**Electron affinity among films that contain oxygen**

We look for a crystal with an electron affinity of 4.56 eV, allowing 0.09 eV. There are 8 candidates, all films that contain oxygen. The calculations use WC in GPAW 26.7.0, one candidate at a time. The geometries used here were relaxed with another method, LDA. Earlier calculations provide the band gap. The table shows it for each candidate.

| candidate | crystal structure | film | band gap (eV) |
|---|---|---|---|
| ZnCd2Sn3O9(0001) | – | 15 Å, Zn at the surface | 1.5 |
| MgCd2Sn3O9(0001) | – | 15 Å, Mg at the surface | 1.6 |
| SrCd2Sn3O9(0001) | – | 15 Å, Sr at the surface | 1.7 |
| Sc2TiSiO7(010) | Cm | 8.6 Å | 3.8 |
| Mg2ZnO3(10-10) | P-3m1 | 5.1 Å | 2.0 |
| ZrO2(100) | Pca2_1 | 10.4 Å | 3.5 |
| ZnO(100) | P4_2/mnm | 5.6 Å | 1.5 |
| CdSnO3(0001) | – | 15 Å, Cd at the surface | 1.5 |

Among films that contain oxygen, earlier results link band gap and electron affinity. A larger band gap mostly means a smaller electron affinity. We pick candidates on that basis.

1. Start with ZnCd2Sn3O9(0001). The result is 5.54 eV.
2. That is too high. So a crystal with a larger band gap is next: Mg2ZnO3(10-10), with 2.0 eV. It gives 3.74 eV.
3. Linear estimate for the band gap: about 1.8 eV. Nearest remaining candidate: SrCd2Sn3O9(0001), with 1.7 eV. Result: 1.53 eV.
4. The result for SrCd2Sn3O9(0001) moved away from the target. This goes against the rule of thumb. So the band gap is not all that counts. The search goes on. Since the value lies below the target, I choose a crystal with a smaller band gap. This is MgCd2Sn3O9(0001) (1.6 eV), which gives 4.54 eV.

So this is the crystal we wanted. It meets 4.56 eV.